The question was which of 8 crystals that contain phosphorus has a band gap of 1.2 eV, within 0.1 eV. I calculated the band gap one candidate at a time with PBEsol in GPAW 26.7.0. For the geometries, I used structures relaxed with r2SCAN. Each candidate's mean atomic mass was known in advance:

| candidate | mean atomic mass (u) |
|---|---|
| AlGa2InP4 (Amm2) | 50.64 |
| BP (wurtzite) | 20.89 |
| Ga5As4P (Cm) | 67.93 |
| HgP4 (P2_1/c) | 64.90 |
| In4BiSbP2 (Pmm2) | 106.50 |
| In8P7N (P3m1) | 71.84 |
| B4SbAsP2 (Pmm2) | 37.73 |
| AlGa2InP4 (P-42m) | 50.64 |

Among crystals that contain phosphorus, a higher mean atomic mass has mostly gone with a smaller band gap in earlier results. That steered which candidate I picked next.

The first candidate was In4BiSbP2, and its band gap came out as 0.0 eV.

That is too low, so the next candidate needed a lower mean atomic mass: AlGa2InP4 (Amm2), with 50.64 u. It gave 1.1 eV.

Since this is within the tolerance, this crystal is the answer, found after two runs.